The task was to find a crystal with a maximum atomic spin moment of 5.792 μB, within 0.030 μB, among 11 crystals that contain samarium. Calculations used PBEsol in the unnamed plane-wave code, one crystal after another.

Earlier calculations gave the density of states near the Fermi level of each candidate. The table lists them.

```
candidate           DOS within 0.2 eV of the Fermi level (states/eV per atom)
Sm2AgAuSb4 (P-4m2)                                                       2.16
SmCdPd (P-62m)                                                           3.73
NdSm (NiAs type)                                                         6.85
SmCoSbF (P4/nmm)                                                         2.64
SmCoPF (P4/nmm)                                                          2.32
SmGd (NiAs type)                                                         4.78
SmGa3Pt (I-4m2)                                                          2.13
NdSmMg2 (Heusler)                                                        4.09
Sm2TeS2 (P-3m1)                                                          3.07
NdSmZn2 (Heusler)                                                        3.85
Li2NdSm (Heusler)                                                        4.32
```

Among crystals that contain samarium, a higher density of states near the Fermi level had mostly gone with a larger maximum atomic spin moment in earlier results. We used this to choose.

1. First came Li2NdSm. Its maximum atomic spin moment was 5.963 μB.
2. That was too high. So a crystal with a lower density of states near the Fermi level came next: NdSmZn2, with 3.85 states/eV per atom. It gave 5.670 μB.
3. We drew a straight line through the last two results. It reached the target at a density of states near the Fermi level of about 4.05 states/eV per atom. The closest remaining candidate was NdSmMg2 (4.09 states/eV per atom). It gave 5.805 μB.

This was the one. It met the target of 5.792 μB, and the search ended after three runs.